The biaxial strain in the (0001) plane at which Si3Ge3N8 (P-6) reaches a set in-plane stress

This section looks for the biaxial strain in the (0001) plane that gives Si3Ge3N8 (P-6) an in-plane stress of 13.1 GPa, within 1.0 GPa. All runs use PET-MAD-S 1.6+D3(BJ) in UPET 0.3.1. Calculations are available only at -3, -1.5, +1.5 and +3 %.

A first calculation at -3 % yields -15.0 GPa.

A result that is too low calls for a change of setting. The change is chosen because more stretching needs more tensile stress. +1.5 % is taken next. It yields 6.9 GPa.

A linear estimate from the last two runs puts the target near +2.8 %. The closest setting that can be used is +3 %. The run there gives 13.4 GPa.

This value is close enough to the target. The search is complete.